We look for the share of B replaced by Ga at which BN (zinc blende) has a bulk modulus of 187 GPa. A difference of 10 GPa is allowed. The runs use PBEsol in VASP. The available settings are 0, 25, 50, 75 and 100 %. Runs at any other setting are not possible.

We start at 25 %. The result is 316 GPa. Too high. With only one point, the direction is unclear. A run at 75 % gives 224 GPa. A linear estimate puts the target at about 95 %. We choose the nearest setting, 100 %. The run gives 188 GPa. That is within the tolerance, so the search stops here.